## A scan over the share of Pt replaced by Pd to reach a wanted volume per atom for TiPtGe (half-Heusler)

For TiPtGe (half-Heusler), we look for the share of Pt replaced by Pd at which the volume per atom comes to 17.133 Å³ within 0.010 Å³. All runs use HSE06 and are done in VASP 6.6.1. Runs can be done at 0, 25, 50, 75 and 100 %, but not at any setting in between or beyond.

The search begins at 25 %, with a result of 17.305 Å³. We are above the target, and with only one run we cannot say which way to go. Trying 50 % gives 17.245 Å³. From a straight line through the two latest results, the target should be reached at about 97 %. Running at 100 %, the nearest option, gives 17.137 Å³. That meets the target: at 100 % the result is 17.137 Å³, after three runs in total.